Tuning the band gap of Al3GaO6 (R-3) through the biaxial strain in the (0001) plane

Using PBE+D3(BJ) in VASP, we determine the biaxial strain in the (0001) plane at which Al3GaO6 (R-3) attains a band gap of 4.282 eV, to within 0.030 eV. The calculations start from structures relaxed with PBE. We compute this quantity only at -1, 0, +1 and +2 %.

We start at 0 % and obtain 4.521 eV. A second run at +1 % gives 4.294 eV. It is needed because the first value is too high and one run does not show which way to move. This run satisfies the tolerance and completes the search.